The goal here is to find the share of In replaced by Ga at which ZnIn2Te4 (I-4) has a volume per atom of 33.13 Å³, within 0.20 Å³. We answer this with PET-MAD-S 1.6, using UPET 0.3.1. The set of allowed settings is limited to 0, 25, 50, 75 and 100 %.

We start at 0 %. This gives 34.17 Å³. The first run was made at an extreme setting, and the result was above the target. This leaves settings on one side only. We therefore try 50 % next and obtain 32.23 Å³. A linear estimate from the last two runs puts the target near 27 %. The nearest setting we can use is 25 %. It gives 33.20 Å³. Since this is close enough to 33.13 Å³, the search is complete.